For GaIn4Sb3P2 (R3m), which strain along [0001] under uniaxial stress brings the mean nearest-neighbour distance to 2.6672 Å, within 0.0008 Å? We calculate it with PET-OMat-S, using UPET. The settings we can actually compute are 0, +0.8, +1.6 and +2.4 %, and no others.

At 0 % the result is 2.6517 Å. We are too low at the moment. We know that stretching a crystal usually moves its atoms apart. That points to +1.6 %, which gives 2.6619 Å. Fit a straight line to the last two results and the target lands at roughly +2.43 %. At +2.4 %, the nearest setting, we get 2.6674 Å. +2.4 % gives 2.6674 Å, which is within range of 2.6672 Å. We are done after three runs.

The following table puts the runs described above side by side, in the sequence they were made.

```
strain (%)  mean nearest-neighbour distance (Å)
0                                        2.6517
1.6                                      2.6619
2.4                                      2.6674
```